Target: a mean nearest-neighbour distance of 2.87 Å, within 0.02 Å, among 9 crystals of space group P3m1 that contain tellurium. Calculations are PBE in ABINIT 10.8.3, one candidate per run.

I list the known mean atomic mass of every candidate here:

| candidate | mean atomic mass (u) |
|---|---|
| HgZnTe2 | 130 |
| Zn2CdTeS2 | 72 |
| HgCdTe2 | 142 |
| MgCdTe2 | 98 |
| Zn4TeSeS2 | 67 |
| Zn2Cd3HgTe6 | 120 |
| MgZnTe2 | 86 |
| CdPbTe2 | 144 |
| Zn2HgTeS2 | 87 |

Previous results for crystals of space group P3m1 that contain tellurium link a higher mean atomic mass with a larger mean nearest-neighbour distance in most cases, and I choose the next candidate with that in mind.

The first candidate is Zn2HgTeS2, and its mean nearest-neighbour distance comes out as 2.47 Å. That falls short, so I went to a higher mean atomic mass with CdPbTe2 (144 u): 2.94 Å. That is too high, so next is a crystal with a lower mean atomic mass: HgZnTe2, at 130 u. It gives 2.74 Å. By a straight line through the last two points, the target lies at a mean atomic mass of about 139 u. Of the candidates left, HgCdTe2 is closest with 142 u. It gives 2.87 Å. HgCdTe2 meets the target with 2.87 Å, after four runs.